We have 13 crystals of space group C222 and want one whose Young's modulus is 133.4 GPa, give or take 6.0 GPa. The Young's modulus is calculated with SevenNet 0.13.0 at the SevenNet-0 level, one crystal at a time. Earlier calculations provide the following values of the volume per atom for the candidates.

| candidate | volume per atom (Å³) |
|---|---|
| Ta2NbSi6 | 14.7 |
| Fe5Ni3 | 11.4 |
| NiAuSn8 | 24.8 |
| Al6P5N | 18.6 |
| Zr2GeO6 | 23.1 |
| Ti3TaO8 | 12.2 |
| Hf3VSi4Ge4 | 16.1 |
| CoAuSn8 | 24.6 |
| In6AsP5 | 26.8 |
| Ta2WSi6 | 14.3 |
| Al8NiCuIr2 | 15.4 |
| CuAuSn8 | 25.5 |
| HfTi2NbO8 | 12.9 |

In earlier results for crystals of space group C222, the volume per atom and the Young's modulus mostly move in opposite directions, with a larger volume per atom going with a lower Young's modulus. This tells us which candidate to pick.

1. First, Ta2NbSi6: the calculation gives 169.8 GPa.
2. The result is above the target, so the next candidate should have a larger volume per atom. We choose Al6P5N, with 18.6 Å³, and get 96.3 GPa.
3. Fitting a straight line to the last two results, we expect the target near a volume per atom of 16.6 Å³. We try Hf3VSi4Ge4, the nearest remaining candidate at 16.1 Å³, and get 133.8 GPa.

That falls within the tolerance, so the search among the crystals is complete.